**Finding a match in maximum zone-centre phonon frequency without LO shift among crystals of three elements**

I wanted one of 12 crystals of three elements with a maximum zone-centre phonon frequency without LO shift of 180.88 cm⁻¹, within 20.00 cm⁻¹. The candidates were calculated one by one with PET-OMat-S in UPET.

Here is the volume per atom for each candidate, taken from earlier calculations:

| candidate | volume per atom (Å³) |
|---|---|
| GaIn3N4 (P-43m) | 14.9 |
| CrCuTe2 (P4/mmm) | 22.1 |
| Co2NiRh (P3m1) | 11.8 |
| TaVFe2 (P4/mmm) | 12.9 |
| CdSnSb2 (R3m) | 36.4 |
| TiAl3Co (P3m1) | 15.9 |
| Sc2NiSe4 (spinel) | 23.2 |
| Hf2Pb3S7 (I4/mmm) | 25.1 |
| SrPd2O6 (P-31m) | 14.3 |
| CuPdSn2 (P-3m1) | 20.0 |
| HfTi5O6 (P-6) | 10.9 |
| HfTaC2 (P4/mmm) | 11.8 |

The earlier results for crystals of three elements point to a trend: a larger volume per atom mostly goes along with a lower maximum zone-centre phonon frequency without LO shift. That's what guides the choice here.

The first calculation is for HfTaC2. It gives 624.58 cm⁻¹. That's too high, so next is a crystal with a larger volume per atom: CdSnSb2, at 36.4 Å³. It gives 172.53 cm⁻¹. It's within the tolerance, so this is the one. Total: two runs.